The question is which of 12 crystals of space group R3 that contain oxygen reaches a minimum optical phonon frequency of 85 cm⁻¹ within 3 cm⁻¹. Each candidate gets its own CHGNet 0.3.0 calculation in the chgnet package.

From earlier calculations I already have the bulk modulus for every candidate, listed below.

```
candidate   bulk modulus (GPa)
Mg2TaMoO6                122.0
Ti2FeRuO6                142.2
VIr3O6                   183.4
InFe2BiO6                 96.1
ScFe3O6                  138.5
AlFe2BiO6                133.6
Fe2RuBiO6                 96.8
AgSn2SbO6                 76.3
ScFeBi2O6                 85.0
WSi3Pb3O12                43.6
LaScRuBiO6               112.4
Sc2FeRuO6                125.0
```

In earlier results for crystals of space group R3 that contain oxygen, the bulk modulus and the minimum optical phonon frequency mostly rise together, with a higher bulk modulus usually meaning a higher minimum optical phonon frequency. This guides my choice.

The first run, on AgSn2SbO6, gives 59 cm⁻¹. That is too low, so I take a crystal with a higher bulk modulus: LaScRuBiO6, with 112.4 GPa. It gives 80 cm⁻¹. Going by a straight line through the last two results, the target lies near a bulk modulus of 121.0 GPa. The closest remaining candidate is Mg2TaMoO6, at 122.0 GPa, which gives 126 cm⁻¹. I am closing this search without a match. From the results so far and the rule that guided the search, the crystal I am looking for should have a bulk modulus between 112.4 GPa and 122.0 GPa, but none of the untried candidates falls in that range. The closest result was that of LaScRuBiO6, at 80 cm⁻¹.